## Which of the crystals that contain fluorine has the wanted electronic permittivity

We search 13 crystals that contain fluorine for an electronic permittivity of 2.04, within 0.04. Candidates are calculated one by one with PBE in VASP.

Earlier calculations give the minimum direct gap of each candidate:

| candidate | structure | minimum direct gap (eV) |
|---|---|---|
| RbKCd2F6 | Fm-3m | 3.097 |
| CsRb3Br2F2 | I4/mmm | 4.140 |
| RbBF4 | P4/mbm | 6.006 |
| K2NiF6 | Fm-3m | 1.677 |
| CdF2 | Pbcn | 2.950 |
| AgHF2 | R-3m | 1.657 |
| YHF2 | P4/mmm | 4.133 |
| Rb2NiF6 | Fm-3m | 1.735 |
| AlF3 | ReO3 type | 8.236 |
| Cd3Br4F2 | I4/mmm | 1.693 |
| Cs2GeF6 | Fm-3m | 6.002 |
| Cs2NiF6 | Fm-3m | 1.780 |
| LiAgF2 | Pmn2_1 | 1.662 |

A guide for crystals that contain fluorine: when the minimum direct gap is larger, the electronic permittivity is mostly lower. Earlier results show this. First comes Cs2NiF6, with a result of 2.27. This lies above the target. We move to a larger minimum direct gap and pick CdF2 (2.950 eV). It gives 2.59. CdF2 breaks the rule, since its result moved away from the target. The minimum direct gap alone does not decide. We continue. We need to come down, so we choose Cs2GeF6, whose minimum direct gap is larger, at 6.002 eV. This gives 2.02. This is the crystal we looked for.